### Tuning the minimum direct gap of SrSe (rock salt) by thickness of a film with (110) faces

This section describes a search for the thickness of a film with (110) faces that brings the minimum direct gap of SrSe (rock salt) to 1.80 eV, with a tolerance of 0.01 eV. All runs use LDA in SIESTA 5.4.2. The available settings are limited to 6.6, 11, 15.4 and 19.7 Å, and no runs are possible at other values.

At 11 Å, a value of 1.65 eV is obtained in the first run.

Because a single run gives no indication of how the setting should be changed to raise the value, a second run is performed at 15.4 Å. The result is 1.80 eV.

The search therefore ends, the target of 1.80 eV having been reached within the tolerance after two runs.